We want to find the strain along [1-100] under uniaxial stress at which Mn2SeS (P-6m2) has a uniaxial stress of 1.406 GPa, with a tolerance of 0.100 GPa. To do this, we run PBEsol calculations in GPAW 26.7.0 at several settings. Keep in mind that the search is limited to the settings -2, -1, +1 and +2 %, because runs can only be carried out at these.

Our first calculation is at -2 %. The result is -1.468 GPa. The result so far is too low. Since more stretching needs more tensile stress, the next setting should lie on the side that corrects this, so we ran +1 %, which gave 0.688 GPa. From a linear estimate based on the last two runs, about +2.0 % should reach the target. The closest setting available is +2 %, giving 1.361 GPa. This result meets the target within the tolerance, so we stopped the search at this point.